Here we search for one setting. What pressure brings the mean nearest-neighbour distance of TiNb3N4 (Pm-3m) to 2.201 Å? We accept any result within 0.002 Å. The runs use MACE with MACE-MPA-0. Our choice is limited to 0, 5, 10, 15 and 20 GPa. Any other setting is outside what we can compute.

We start at 15 GPa. The result is 2.167 Å. Physics tells us that pressure usually brings the atoms closer together. The value is too low, so we step to 5 GPa. The result is 2.189 Å.

Draw a straight line through the last two runs. It reaches the target at about -0.5 GPa. The nearest available setting is 0 GPa. It gives 2.201 Å. This is within the tolerance, and the search ends. In total we made three runs.